The question is at which biaxial strain in the (110) plane the minimum direct gap of Mg2ZnCdO4 (P4/mmm) reaches 2.015 eV, within 0.020 eV. Calculations with PBE in FLEUR answer it. The geometries come from a prior relaxation with PBEsol. Calculations can be performed at -2, -1, 0, +1 and +2 % and at no other setting.

At 0 %, the first run gives 2.320 eV. This value is too high. One run does not show which way to go. A second run is therefore made at +1 %. It gives 2.165 eV.

A linear estimate from the last two runs gives about +2.0 %. The closest setting available is +2 %. The run there gives 2.006 eV. This value is within the tolerance around the target of 2.015 eV. The search is complete after three runs.